A density of 5.41 g/cm³, to within 0.20 g/cm³, is sought among 13 crystals that contain oxygen. Each candidate in turn is calculated with PBE in VASP 6.6.1. For every candidate, the mean atomic mass is known in advance:

```
candidate     structure  mean atomic mass (u)
CdHgO2           P4/mmm                    86
MgSiO3           P2_1/c                    20
CaLaBi2O6         Fm-3m                    69
Li7AuO4            R-3m                    26
Hf2InAgO6        P4/mmm                    68
Sr3V2O7          I4/mmm                    40
LaY2ScO6           P3m1                    46
LiNiO2            Fd-3m                    24
TiSiPb2O6        P4/mmm                    59
Ta2PbO6              R3                    74
Sr2CaMgC4O12         Pm                    24
KTe2O6            Fd-3m                    43
MoO3          ReO3 type                    36
```

Earlier results for crystals that contain oxygen show that those with a higher mean atomic mass mostly have a higher density. This trend, which holds for crystals that contain oxygen, guides the choice of candidates.

The first calculation, for MoO3, yields 4.29 g/cm³. The value is too low. A crystal with a higher mean atomic mass is taken next, LaY2ScO6 (46 u), and gives 5.49 g/cm³. The search therefore ends here, after two runs, with this crystal as the answer.